# Finding the thickness of a film with (110) faces that gives Li3PSe2S2 (Fmm2) the wanted ionisation energy

At which thickness of a film with (110) faces does Li3PSe2S2 (Fmm2) have an ionisation energy of 5.926 eV? We accept a deviation of 0.006 eV. The calculations use PBE in GPAW. The available settings are 5.8, 8.7, 11.6 and 14.4 Å. No other values can be used.

At 5.8 Å, the first run gives 5.447 eV.

The result of the first run, at an end setting, is too low. This leaves settings on one side only. So 11.6 Å is the next choice. It gives 5.927 eV. The result is within the tolerance. The search is done.